**A volume per atom target and a screen of crystals that contain yttrium**

To find a crystal among 12 crystals that contain yttrium with a volume per atom of 13.3 Å³ (within 0.7 Å³), I calculated candidates one at a time using r2SCAN in the unnamed code.

Each candidate's mean atomic mass is already available and listed here.

| candidate | structure | mean atomic mass (u) |
|---|---|---|
| YSc2InN4 | R3m | 44 |
| LiY6Sc | P-6m2 | 73 |
| GdY3Ga4O12 | Pm | 45 |
| YGa2N3 | P-3m1 | 45 |
| YScCO | P6_3mc | 40 |
| YSc4AlN6 | C2 | 32 |
| YSc2Ga2N5 | Imm2 | 39 |
| YAl3O6 | Cm | 27 |
| La2YO2 | I4/mmm | 80 |
| LiY6Al | P-6m2 | 71 |
| Na3Y2ScO6 | C2/m | 32 |
| Y3Sc2InN6 | P3m1 | 46 |

The choice is guided by a trend seen in earlier results for crystals that contain yttrium: a higher mean atomic mass mostly goes with a larger volume per atom.

First up is LiY6Sc, which gives 30.7 Å³. Too high. Moving to a lower mean atomic mass, the next candidate is Na3Y2ScO6 at 32 u, giving 13.1 Å³. With that, the search is over, since this crystal meets the target within tolerance.